The in-plane stress of TiO2 (I4_1/amd) depends on the biaxial strain in the (110) plane. The setting at which it reaches 1.970 GPa, within 0.200 GPa, is located here by calculations with PBEsol in VASP. The available settings are restricted to -1, -0.5, +0.5 and +1 %, and no intermediate values can be computed.

Starting at −0.5 %, one obtains −1.084 GPa. At this stage the result is too low. It is known that more stretching needs more tensile stress, and the search therefore moves to +0.5 %, where the value is 1.050 GPa. According to a straight line through the last two points, the target lies at about +0.93 %. Of the available settings, +1 % is nearest. It yields 2.100 GPa. It agrees with the target of 1.970 GPa within the tolerance, which concludes the search.